Matching a required density of states near the Fermi level within a set of crystals of two elements

This search looked for a crystal among 10 crystals of two elements whose density of states near the Fermi level was 0.508 states/eV per atom to within 0.020 states/eV per atom. Each candidate was calculated separately with HSE12s in VASP. Each candidate is listed below with its mean atomic mass, which was known before the search.

```json
[
  {"candidate": "Al2Pt (antifluorite)", "mean atomic mass (u)": 83},
  {"candidate": "WSi2 (I4/mmm)", "mean atomic mass (u)": 80},
  {"candidate": "ScP (rock salt)", "mean atomic mass (u)": 38},
  {"candidate": "TiSi (CsCl type)", "mean atomic mass (u)": 38},
  {"candidate": "Al2Ru (antifluorite)", "mean atomic mass (u)": 52},
  {"candidate": "TiSi2 (I4/mmm)", "mean atomic mass (u)": 35},
  {"candidate": "Al2Co (antifluorite)", "mean atomic mass (u)": 38},
  {"candidate": "HfBe2 (P6/mmm)", "mean atomic mass (u)": 66},
  {"candidate": "NbSi2 (I4/mmm)", "mean atomic mass (u)": 50},
  {"candidate": "TiP (rock salt)", "mean atomic mass (u)": 39}
]
```

Candidates were picked using a trend seen in earlier results for crystals of two elements, where those with a higher mean atomic mass mostly showed a lower density of states near the Fermi level.

1. The search began with Al2Co, whose density of states near the Fermi level came out as 0.471 states/eV per atom.
2. The value was too low. The search moved to a lower mean atomic mass with TiSi2 (35 u), which gave 0.509 states/eV per atom.

With a result within the tolerance around the target of 0.508 states/eV per atom, this crystal was taken as the match after two runs.